Which of 10 niobium vacancies in crystals that contain nitrogen has a defect formation energy of 3.18 eV, to within 0.09 eV? The defect formation energy is obtained candidate by candidate from SevenNet-0 calculations in SevenNet. The outward shift of the neighbours of every candidate is known from earlier calculations and is given in the following table.

| candidate | crystal structure | defect | mean outward shift of neighbours (Å) |
|---|---|---|---|
| HfNbN2 | P-6m2 | Nb vacancy, cell of 35 atoms | 0.060 |
| Ta2NbN3 | P3 | Nb vacancy (6-fold site), cell of 35 atoms | 0.035 |
| NbMoN2 | P-6m2 | Nb vacancy, cell of 47 atoms | 0.031 |
| Ta3Nb4VN8 | Cm | Nb vacancy (site 3 of 4), cell of 31 atoms | 0.062 |
| HfNbCN | P3m1 | Nb vacancy, cell of 35 atoms | 0.099 |
| ZrNbCN | P4/mmm | Nb vacancy, cell of 31 atoms | 0.089 |
| Nb2CN | Imm2 | Nb vacancy, cell of 31 atoms | 0.094 |
| NbN | NiAs type | Nb vacancy, cell of 35 atoms | 0.036 |
| TiNb2MoN4 | P-6m2 | Nb vacancy, cell of 31 atoms | 0.038 |
| TaNbN2 | P31m | Nb vacancy (6-fold site), cell of 35 atoms | 0.047 |

Earlier calculations on niobium vacancies in crystals that contain nitrogen indicate that outward shift of the neighbours and defect formation energy mostly rise together: a larger outward shift of the neighbours usually accompanies a higher defect formation energy. The candidates are chosen accordingly.

The search begins with the Nb vacancy in TiNb2MoN4, whose defect formation energy comes out as 2.17 eV. As the result falls short of the target, the next candidate has a larger outward shift of the neighbours. This is the Nb vacancy in Ta3Nb4VN8, at 0.062 Å, which gives 1.77 eV. With the Nb vacancy in Ta3Nb4VN8, the result moves away from the target, which shows that the outward shift of the neighbours is not all that counts. The search is continued. A result below the target calls for a crystal with a larger outward shift of the neighbours. The next candidate, the Nb vacancy in Nb2CN (0.094 Å), gives 2.57 eV. Since the result is too low, the Nb vacancy in HfNbCN is chosen next for its larger outward shift of the neighbours (0.099 Å). Its calculation yields 3.15 eV. With its result inside the tolerance, this crystal is the one sought, and no further candidates are examined.